## Screening crystals that contain aluminium by maximum zone-centre phonon frequency without LO shift

Which of 15 crystals that contain aluminium has a maximum zone-centre phonon frequency without LO shift of 212 cm⁻¹, within 10 cm⁻¹? The maximum zone-centre phonon frequency without LO shift is calculated with PET-OMat-S in UPET for one candidate at a time. The table below lists the mean nearest-neighbour distance of each candidate, taken from calculations made earlier.

| candidate | structure | mean nearest-neighbour distance (Å) |
|---|---|---|
| AlP | Pa-3 | 2.335 |
| Al3Ni5Ge2 | P4/mmm | 2.518 |
| AlCoCu | Imma | 2.487 |
| Al4NiCu2Pt | Pmmm | 2.571 |
| Ti2AlC | P6_3/mmc | 2.306 |
| Y3Sc3AlN7 | R3m | 2.292 |
| MnAlPtSn | F-43m | 2.832 |
| TiNbAl2Co4 | R-3m | 2.535 |
| YAlAsP | Pmm2 | 2.524 |
| Mg2AlCuTe4 | I-42m | 2.683 |
| Al3InP2N2 | Pm | 2.085 |
| AlB2Sb2As | P3m1 | 2.253 |
| AlGa4BN6 | P3m1 | 1.849 |
| Al2GaAsN4 | I-42m | 1.960 |
| NbAl2Ir | I-4m2 | 2.749 |

Earlier results for crystals that contain aluminium show that those with a larger mean nearest-neighbour distance mostly have a lower maximum zone-centre phonon frequency without LO shift. This relation guides the choice among the candidates.

The search starts with TiNbAl2Co4, which gives 323 cm⁻¹.

Since the value is too high, Mg2AlCuTe4 is chosen next for its larger mean nearest-neighbour distance of 2.683 Å. It yields 292 cm⁻¹.

The value exceeds the target, so the search moves to a larger mean nearest-neighbour distance, taking NbAl2Ir (2.749 Å). Its result is 343 cm⁻¹.

The value for NbAl2Ir departs from the target, which the rule of thumb did not predict. The mean nearest-neighbour distance is thus not all that counts, and the search proceeds. To bring the value down, a crystal with a larger mean nearest-neighbour distance is needed. MnAlPtSn, with 2.832 Å, gives 210 cm⁻¹.

With this result the search is complete after four runs, and this crystal is the one sought.